Among 13 films with (010) faces, we search for one with an ionisation energy of 4.984 eV within 0.100 eV, calculating each candidate separately with LDA in CP2K 2026.2. Values of band gap from earlier calculations are collected for all candidates in the following table.

```
candidate        crystal structure                     film  band gap (eV)
TiSnO4(010)                   Cmmm                   10.0 Å            1.6
Sc2InN3(010)                  Immm                    9.1 Å            1.1
Al2GaN3(010)                     –  14 Å, Al at the surface            2.4
SnPb4Se5(010)                 R-3m                    4.3 Å            1.2
BiSbTe2S(010)                   Pm                   14.7 Å            0.4
GeSnS2(010)                     Cm                    3.9 Å            1.0
AlGa2N3(010)                  Immm                    6.2 Å            0.3
GaIn2P3(010)                  Imm2                    6.1 Å            0.5
AlIn2SbP2(010)                Imm2                    4.3 Å            0.9
Zn3Hg2SeS4(010)               Imm2                    4.0 Å            1.6
SnSiO4(010)                   Cmmm                   12.9 Å            1.7
SnS(010)                      Pnma                    4.0 Å            1.0
K3S2Cl3O7(010)                   –    8 Å, S at the surface            3.3
```

For films with (010) faces, earlier results show that a larger band gap mostly goes with a higher ionisation energy, and the choice of candidates followed this trend.

Starting with Al2GaN3(010), the calculated ionisation energy is 5.742 eV. The value lies above the target. The next candidate, SnSiO4(010), has a smaller band gap of 1.7 eV and gives 7.759 eV. The result of SnSiO4(010) goes against the rule of thumb and lies further from the target, so the band gap does not explain everything. The search continues. Since the value is too high, the next candidate is AlGa2N3(010), with a smaller band gap of 0.3 eV. Its result is 4.765 eV. A straight line through the last two results puts the target at a band gap of about 0.4 eV. Of the remaining candidates, BiSbTe2S(010) comes nearest (0.4 eV), and it gives 4.963 eV. The search stopped here, since this crystal gives the required value within the tolerance.